**Finding the pressure that gives AlGaPN (P3m1) a chosen lattice parameter a**

Runs with PET-OMat-S in UPET 0.3.1 are used to find the pressure that brings the lattice parameter a of AlGaPN (P3m1) to 3.4734 Å, within 0.0040 Å. The choice is limited to 0, 1.5, 3 and 6 GPa, since runs are possible only there.

The first run, at 0 GPa, gives 3.5501 Å. So far the result is too high, and pressure usually shortens the lattice parameters. The search therefore continues with 3 GPa, giving 3.5095 Å.

A straight line through the last two runs reaches the target at about 5.7 GPa. The nearest available setting, 6 GPa, gives 3.4730 Å. That lies close enough to the target of 3.4734 Å, and the search stops here.